Which of 9 crystals of space group P4mm that contain sulfur has a formation energy of -0.6056 eV/atom, within 0.0100 eV/atom? I calculated the formation energy with rev-vdW-DF2 in VASP, one candidate at a time.

For each candidate, the mean nearest-neighbour distance is known from earlier calculations. Here are the values.

```
candidate  mean nearest-neighbour distance (Å)
Cd4TeSeS2                                 2.70
Mg3CdS4                                   2.50
Au2Rh2CS                                  2.19
Cr2SeS                                    2.33
Pb2SeS                                    3.00
ZnSnS2                                    2.51
ZnPbS2                                    2.56
BeSnS2                                    2.38
ZnGeS2                                    2.44
```

In earlier results for crystals of space group P4mm that contain sulfur, a larger mean nearest-neighbour distance is mostly paired with a lower formation energy. I used that pattern to decide which candidate to try.

The first candidate is ZnGeS2, and its formation energy comes out as -0.2483 eV/atom.

The result is above the target, so I picked Cd4TeSeS2, whose mean nearest-neighbour distance is larger at 2.70 Å. It gives -0.4642 eV/atom.

That is too high, so next comes a crystal with a larger mean nearest-neighbour distance: Pb2SeS, with 3.00 Å. It gives -0.6046 eV/atom.

This crystal fits the target of -0.6056 eV/atom, and I stopped there after three runs.